**Candidates among crystals that contain lithium for a wanted mean nearest-neighbour distance**

The target was a mean nearest-neighbour distance of 2.608 Å, within 0.040 Å. The candidates were 12 crystals that contain lithium. I calculated one at a time, with PET-MAD-S 1.6 in UPET.

For guidance I used the mean atomic mass, which is known for all of them:

```
candidate,structure,mean atomic mass (u)
Li2InRh,F-43m,57.90
LiIn2Pd,Heusler,85.75
Li9Al4,P-1,13.11
Li3Zn2Bi2,C2/m,81.36
LiNbO3,Amm2,29.57
Li4CuAuSb2,R3m,66.47
LiTa2AgS6,Cmmm,66.91
LiNiO2,I4_1/amd,24.41
Li2BrCl,P-3m1,32.31
Li2Ga,P6_3/mmc,27.87
LiAlGeO4,I-4,24.36
Na3Li3P2,P3m1,18.97
```

I chose by mean atomic mass. In earlier results for crystals that contain lithium, crystals with a higher mean atomic mass mostly have a larger mean nearest-neighbour distance.

I started with Li3Zn2Bi2, which gave 2.722 Å. That is too high, so I picked a crystal with a lower mean atomic mass: Li4CuAuSb2, at 66.47 u. It gave 2.748 Å. That didn't follow the rule. The result for Li4CuAuSb2 moved away from the target, so more than mean atomic mass matters here. I kept going. To bring the value down, Li2InRh is chosen for its lower mean atomic mass (57.90 u). Result: 2.711 Å. A linear estimate from the last two results points to a mean atomic mass near 34.04 u. The closest remaining candidate is Li2BrCl (32.31 u). The result was 2.642 Å. This one fits, so I stopped here.